## Searching crystals of space group C2 for a given effective hole mass

The question here is which of 11 crystals of space group C2 reaches an effective hole mass of 0.4 mₑ, within 0.1 mₑ. Candidates are calculated one after the other with PBE, using SIESTA 5.4.2. Listed below is the minimum direct gap for each candidate, known from calculations carried out earlier.

```
candidate   minimum direct gap (eV)
LuScSi2O7                      4.71
Al4N3F3                        3.04
NaYC2O6                        4.58
Y2TaNbO8                       3.85
Y4N3F3                         2.00
ScGaSi2O7                      3.92
TiSi2O6                        4.26
Ga4N3F3                        1.16
ScAlSi2O7                      4.56
SrZrAl6O12                     3.22
Ga4P3F3                        0.77
```

The choice of candidates is guided by earlier results for crystals of space group C2. In these, a larger minimum direct gap has mostly come with a larger effective hole mass.

1. First, NaYC2O6 is calculated. Its effective hole mass is 3.7 mₑ.
2. The last result is too high, so a crystal with a smaller minimum direct gap is next: Ga4P3F3, whose minimum direct gap is 0.77 eV. It gives 0.4 mₑ.

This is the crystal that was looked for, found after two runs.